**A screen of crystals of space group P-43m for a given longitudinal speed of sound**

Target: a longitudinal speed of sound of 4.464 km/s ± 0.200 km/s, sought among 11 crystals of space group P-43m. Each candidate is a separate AM05 calculation in SIESTA. The table below lists the mean nearest-neighbour distance of each candidate, taken from earlier calculations.

| candidate | mean nearest-neighbour distance (Å) |
|---|---|
| NbCu3Se4 | 2.4551 |
| GaB3P4 | 2.0526 |
| AlB3P4 | 2.0602 |
| NbCu3S4 | 2.3263 |
| Mg3ZnSe4 | 2.5171 |
| GaIn3P4 | 2.4604 |
| NbCu3Te4 | 2.6112 |
| CuAg3Br4 | 2.5475 |
| Cu3AgBr4 | 2.4886 |
| Hg3PbS4 | 2.5865 |
| ZnCd3Se4 | 2.5250 |

Earlier results for crystals of space group P-43m show that those with a larger mean nearest-neighbour distance mostly have a lower longitudinal speed of sound, and this guided the choice of candidates.

GaIn3P4 is calculated first and gives 5.026 km/s. As the result exceeds the target, the next candidate has a larger mean nearest-neighbour distance. Mg3ZnSe4 (2.5171 Å) yields 4.539 km/s. The result for Mg3ZnSe4, 4.539 km/s, satisfies the target, and the search ends after two runs.